The task is to find the biaxial strain in the (100) plane at which GeO2 (rutile) has a minimum direct gap of 2.234 eV, within 0.020 eV, using r2SCAN+D3(BJ) calculations in VASP 6.6.1. Runs are possible at -0.75, 0, +0.75 and +1.5 %, and at no other settings.

A first calculation is made at 0 %. It returns 2.361 eV. With the value too high and no direction yet known, the next calculation goes to +1.5 %. It returns 2.133 eV.

The last two points, joined by a straight line, suggest about +0.84 %. Taking the nearest setting, +0.75 %, the result is 2.244 eV. Close enough: the search is complete.